We sought the biaxial strain in the (100) plane at which the density of ZrHfCo4Si4 (C2/m) reaches 7.56 g/cm³, within 0.01 g/cm³, using PBE calculations in VASP 6.6.1. Runs can be performed at -0.75, 0, +0.75 and +1.5 %, and at no other setting.

A first calculation at 0 % yielded 7.63 g/cm³.

So far the result is too high. It is known that stretching a crystal usually lowers its density. The search therefore moves to +0.75 %. There the value is 7.56 g/cm³.

This lies within the tolerance of the target value. No further runs are needed.